My question here is simple: what pressure brings the volume per atom of CaCd2P2 (P-3m1) to 21.71 Å³, give or take 0.10 Å³? To find out, I ran PBE calculations in Quantum ESPRESSO 7.5. Only the following settings could be computed: 0, 1.5, 3 and 6 GPa.

At 0 GPa, the result is 22.73 Å³. So far the value was too high. It is well established that pressure lowers the volume per atom, so the next setting to try was 1.5 GPa, and it gave 22.17 Å³.

A straight line through the last two runs reaches the target at about 2.7 GPa. The nearest setting available is 3 GPa, and it gives 21.67 Å³. That result lies within the tolerance, so three runs were all it took.